## Identifying, among crystals of four elements, a crystal with a specified effective hole mass

Among 10 crystals of four elements, a crystal is sought with an effective hole mass of 3.0 mₑ, within a tolerance of 0.1 mₑ. The effective hole mass of each candidate is calculated in turn with PBE, using Quantum ESPRESSO. The geometries were not optimised in this step, having previously been relaxed with PBEsol. For each candidate, the band gap has been determined in earlier calculations. These values are collected below.

| candidate | structure | band gap (eV) |
|---|---|---|
| Li2TaNbO6 | R-3 | 2.92 |
| ZrPbBi2O6 | R32 | 1.07 |
| AlGa2InO6 | P-3m1 | 2.27 |
| ScPb2SbO6 | P4/mmm | 2.27 |
| BaSrPdO3 | Imm2 | 0.41 |
| CsKH2F4 | I422 | 6.61 |
| Sc2AlInN4 | Cm | 1.34 |
| Al2In2Sb3As | Pmm2 | 0.36 |
| ZrSi2GeO8 | Cmm2 | 2.51 |
| AlGaIn2Te6 | P1 | 0.64 |

For crystals of four elements, earlier results suggest that a larger band gap usually accompanies a larger effective hole mass, and the candidates are chosen with this in mind.

1. The first calculation, for BaSrPdO3, gives an effective hole mass of 2.1 mₑ.
2. The result lies below the target. A candidate with a larger band gap is therefore selected, namely ScPb2SbO6, at 2.27 eV, and its calculation yields 0.6 mₑ.
3. Against the expected tendency, ScPb2SbO6 lies further from the target than before. The band gap evidently does not determine the outcome on its own, and the search proceeds. Since the value falls short of the target, the next candidate should have a larger band gap. The choice falls on CsKH2F4 (6.61 eV), which gives 3.0 mₑ.

Accordingly, this is the crystal that was looked for, and no further candidates need be examined.